We sought, among 9 crystals that contain iron, a crystal with a Debye temperature of 267 K to within 10 K. Candidates were calculated one after another with SevenNet-l3i5 using SevenNet 0.13.0. As a starting point, the table below lists the mean nearest-neighbour distance of each candidate as obtained in earlier calculations.

\begin{tabular}{lrr}
\hline
candidate & structure & mean nearest-neighbour distance (Å) \\
\hline
FeCoSn2 & P2\_1 & 2.638 \\
FePd3 & Cu3Au type & 2.756 \\
Fe4N & Pm-3m & 2.003 \\
ZnAlFe2Co4 & P4/nmm & 2.452 \\
Fe3CoNi5Pt3 & Pmm2 & 2.510 \\
CrFeB2 & I4\_1md & 1.956 \\
MnFeNiPd & Pmmm & 2.600 \\
FeNi2Pt & P-6m2 & 2.496 \\
FeCoB2 & P2\_1/m & 1.950 \\
\hline
\end{tabular}

The choice of candidates was guided by earlier results for crystals that contain iron, in which a larger mean nearest-neighbour distance mostly goes with a lower Debye temperature.

The first candidate, Fe3CoNi5Pt3, gives a Debye temperature of 340 K. With the value above the target, the search moved to FeCoSn2, a crystal with a larger mean nearest-neighbour distance (2.638 Å), which gives 261 K. The result lies within the tolerance, and this crystal is therefore the one sought.